We seek the pressure for which the lattice parameter c of ZrHfSnO6 (P3m1) equals 8.832 Å within 0.009 Å. The calculations are done with PET-OMAD-S using UPET 0.3.1. The set of possible settings was limited to 0, 5, 10 and 15 GPa.

At 15 GPa, the calculation yields 8.723 Å. The value obtained so far is too low. Since pressure usually shortens the lattice parameters, the search moves to 10 GPa. This run gives 8.775 Å. The last two runs suggest, on a straight line, a setting of about 4.5 GPa. The closest available choice is 5 GPa, which gives 8.836 Å. The tolerance is met, and the search stops after three runs.